Target: a degree of spin polarisation near the Fermi level of 39.6 %, within 3.0 %. Candidates: 10 crystals of space group P2/m. Method: PBE in SIESTA 5.4.2, one crystal per run.

Each candidate's mean atomic mass is known beforehand and appears in the table below.

| candidate | mean atomic mass (u) |
|---|---|
| Hf2TiVN4 | 64.0 |
| Cd2FeAgO4 | 56.6 |
| Ni5Pt | 81.4 |
| CoCu2Pt | 95.3 |
| CoNi2Pt | 92.8 |
| Fe2NiPt3 | 125.9 |
| MnFe2Ni3 | 57.1 |
| Ni2PdPt | 104.7 |
| Fe3Co2Pt | 80.1 |
| FeCoNi | 57.8 |

For crystals of space group P2/m, previous results indicate that the degree of spin polarisation near the Fermi level mostly rises with the mean atomic mass: a higher mean atomic mass tends to mean a higher degree of spin polarisation near the Fermi level. The choice of candidate follows this trend.

First up is Fe3Co2Pt, with a calculated degree of spin polarisation near the Fermi level of 54.3 %. That is above the target, so the next candidate should have a lower mean atomic mass: FeCoNi, whose mean atomic mass is 57.8 u. It gives 62.2 %. FeCoNi went the wrong way, contrary to the rule of thumb. Clearly the mean atomic mass does not decide everything here, and we carry on. Since the value is too high, the next choice is Cd2FeAgO4, whose mean atomic mass of 56.6 u is lower. It yields 6.7 %. That is below the target, so the next candidate should have a higher mean atomic mass: MnFe2Ni3, whose mean atomic mass is 57.1 u. It gives 38.4 %. That meets the requirement, and this crystal is the one the search was after. The search took four runs.